Finding the biaxial strain in the (001) plane that gives Ba2CaTi3O9 (Amm2) the wanted effective electron mass

The question is at which biaxial strain in the (001) plane the effective electron mass of Ba2CaTi3O9 (Amm2) reaches 0.789 mₑ, within 0.004 mₑ. I answered it with PBE calculations in Quantum ESPRESSO. The calculations can only be done at -1.5, -0.75, 0, +0.75 and +1.5 %. Any answer has to come from that set.

Starting at 0 %, the result is 0.825 mₑ. The value is above the target, but a single run doesn't show the direction. A second run at −0.75 % gives 0.803 mₑ. A straight line through the last two runs hits the target at about −1.23 %. The nearest setting available is −1.5 %, which gives 0.790 mₑ. That sits within the tolerance of the target, so no further runs are needed. Total: three runs.